### Biaxial strain in the plane normal to [111] as a control parameter for the pressure of Al (fcc)

Calculations at the r2SCAN level with the unnamed code were used to find the biaxial strain in the plane normal to [111] for which the pressure of Al (fcc) equals -0.3 GPa to within 0.1 GPa. The search is limited to the values +0.42, +0.83, +1.25, +1.67, +2.08 and +2.5 %, at which calculations can be performed.

A first run at +0.83 % gave -0.8 GPa.

The value obtained so far was too low. Since stretching a crystal lowers the pressure in it, the search moved to +0.42 %, which gave -0.4 GPa.

This result agrees with the target within the tolerance, so that no further runs were required.